For IrWO5 (Amm2), the density should reach 8.32 g/cm³, give or take 0.02 g/cm³. The setting varied is the biaxial strain in the (001) plane, and each run uses PBEsol in CP2K 2026.2. Runs are available only at the following settings: -1.6, -0.8, 0, +0.8 and +1.6 %.

At 0 %, the starting point, the result is 8.43 g/cm³.

So far the result is too high. It is known that stretching a crystal usually lowers its density, which points the search toward +1.6 %. That run gives 8.21 g/cm³.

The last two runs, joined by a straight line, give an estimate of about +0.80 %. The next run therefore goes to +0.8 %, the nearest available setting, giving 8.32 g/cm³.

That is within the tolerance, so the search ends here.